This entry identifies which of 11 crystals that contain germanium has a mean nearest-neighbour distance of 2.8350 Å, within 0.0300 Å. It calculates the mean nearest-neighbour distance for one candidate at a time with PET-OMAD-S in UPET.

The following table lists the mean atomic mass of each candidate, which is already known.

| candidate | mean atomic mass (u) |
|---|---|
| Pt3W2Ge (Cm) | 171 |
| Si7Ge3Sn4 (R3m) | 64 |
| BeGeAs2 (R3m) | 58 |
| WMoSi2Ge2 (Amm2) | 80 |
| Pd6SiGe2 (P-6) | 90 |
| ZrGeC2 (P3m1) | 47 |
| Si3Ge4Sn (Amm2) | 62 |
| MgGeTeSe (P4/mmm) | 76 |
| CdAg5Ge2 (Pmm2) | 100 |
| Ti4GeC3 (P-43m) | 38 |
| Hf2GeN4 (Pm) | 69 |

Earlier results for crystals that contain germanium show that those with a higher mean atomic mass mostly have a larger mean nearest-neighbour distance. This guides the choice of candidates.

Starting with Si3Ge4Sn, the search obtains 2.4246 Å. That is too low, so the next candidate has a higher mean atomic mass: CdAg5Ge2, with a mean atomic mass of 100 u. It gives 2.8511 Å. This crystal meets the target of 2.8350 Å, so no further candidate follows.